For 13 point defects in crystals that contain indium, the task is to find one whose change in volume per atom equals 0.63 % within 0.10 %, by calculating the change in volume per atom of single candidates in GPAW with PBE+D3(BJ).

The following values of distance to the site's neighbours were taken from earlier calculations on the candidates.

| candidate | crystal structure | defect | mean distance to neighbours (Å) |
|---|---|---|---|
| GaIn3S4 | P3m1 | 25% Cl | 2.79 |
| Ga3InTe4 | P3m1 | 25% Cl, +2% biaxial strain in the (0001) plane | 2.56 |
| GaInS2 | P-6m2 | 25% Cd | 2.54 |
| GaInTeSe | P-6m2 | I-doped, cell of 32 atoms | 2.97 |
| Ga3InTeSe3 | P3m1 | Sn-doped, cell of 32 atoms | 2.77 |
| Ga3InTe2Se2 | P3m1 | 25% As | 2.47 |
| GaIn3Te2Se2 | P3m1 | 8.33% Si | 2.57 |
| Ga3InSe3S | P3m1 | Sb-doped, cell of 32 atoms | 2.58 |
| InSbTe3 | R3m | 8.33% Br | 3.03 |
| Al2Ga5InSe8 | P3m1 | 4.17% Cl | 2.56 |
| Ga3InTe2S2 | P3m1 | Sb-doped, cell of 32 atoms | 2.67 |
| Ga3InSe2S2 | P3m1 | Fe-doped, cell of 32 atoms | 2.45 |
| Ga2In2SeS3 | P3m1 | Zn-doped, +1.5% biaxial strain in the (0001) plane, cell of 32 atoms | 2.48 |

The choice of candidates is guided by earlier results for point defects in crystals that contain indium, in which a larger distance to the site's neighbours mostly goes with a larger change in volume per atom.

1. A first calculation for Al2Ga5InSe8 with 4.17% Cl gave a change in volume per atom of 0.01 %.
2. To bring the value up, the next pick had a larger distance to the site's neighbours. It was Sb-doped Ga3InTe2S2, whose distance to the site's neighbours was 2.67 Å, and the result was -0.70 %.
3. Contrary to expectation, Sb-doped Ga3InTe2S2 gave a result further from the target, so the distance to the site's neighbours cannot serve as the sole guide. Further candidates are considered. Being below the target, the result points to a larger distance to the site's neighbours. For GaIn3S4 with 25% Cl (distance to the site's neighbours 2.79 Å), the calculation gave -1.46 %.
4. This step, with GaIn3S4 with 25% Cl, went the wrong way despite the rule of thumb, and the distance to the site's neighbours alone clearly does not settle the matter. The search is continued. As the last result is too low, InSbTe3 with 8.33% Br, with a larger distance to the site's neighbours (3.03 Å), was calculated next and gave 0.89 %.
5. A straight line through the last two results put the target at a distance to the site's neighbours of about 3.00 Å. Of the remaining candidates, I-doped GaInTeSe came nearest (2.97 Å) and gave 0.61 %.

The target of 0.63 % is thereby met within the tolerance, and this crystal is identified as the one sought.